Which of 9 crystals of space group R3 has a band gap of 2.4 eV, within 0.1 eV? Candidates are calculated one at a time with LDA using SIESTA. Geometries were taken from a PBE relaxation done beforehand. The mean atomic mass is already known for each candidate. It is listed below.

```
candidate   mean atomic mass (u)
BaSc2SnO6                   44.2
Co4Si3Ge                    49.1
Li2TaAsO6                   36.6
LiTaNbHO6                   37.8
Ir4Si3Ge                   115.7
NaLiTaNbO6                  40.0
KLiTaNbO6                   41.6
Si3Ge                       39.2
Li2TaOsO6                   48.1
```

For crystals of space group R3, earlier data link mean atomic mass and band gap in opposite directions. A higher mean atomic mass mostly comes with a smaller band gap. The search follows this link.

1. For Co4Si3Ge, the first candidate, the band gap is 0.0 eV.
2. The result is below the target. The next candidate should have a lower mean atomic mass. That is Li2TaAsO6, at 36.6 u, which gives 2.5 eV.

The search is complete after two runs. This crystal meets the target.